Looking among crystals that contain silicon for one with a given effective hole mass

Among 10 crystals that contain silicon, I looked for one with an effective hole mass of 1.53 mₑ (within 0.09 mₑ), calculating the candidates one after another with PBE in VASP. From earlier calculations, the band gap of each candidate is already known:

```
candidate    structure  band gap (eV)
Zr2HfSiO8        I-42m           4.02
Si9Ge              R3m           0.57
K4Si9Sn3P12         Pm           0.90
TiSiO4         P-42_1m           1.58
HfTi2SiO8         C2/m           1.78
TiSi2SnO8         Pmmn           1.76
MoSiH2O6           R-3           1.35
SiGe2SnO8         P2/m           1.43
Si4GeSn           Imm2           0.33
Hf2SiGeO8         C2/m           1.52
```

In earlier results for crystals that contain silicon, those with a larger band gap have mostly had a larger effective hole mass as well, and this guides the choice here.

Starting with TiSi2SnO8, the calculation gives 1.64 mₑ. The result is too high, so a crystal whose band gap is smaller comes next. That is TiSiO4 (1.58 eV), which gives 1.93 mₑ. For TiSiO4 the value went the wrong way despite the rule of thumb, which shows that the band gap alone does not decide the outcome. Even so, the search goes on. As the result lies above the target, the search continues with MoSiH2O6, where the band gap is smaller at 1.35 eV, and obtains 0.90 mₑ. A straight line through the last two results puts the target at a band gap of about 1.49 eV. Of the remaining candidates, Hf2SiGeO8 comes closest at 1.52 eV, and it gives 1.79 mₑ. Being too high, this calls for a candidate with a band gap that is smaller. SiGe2SnO8, at 1.43 eV, gives 1.48 mₑ. This crystal fits the requirement, so no further candidates need to be checked.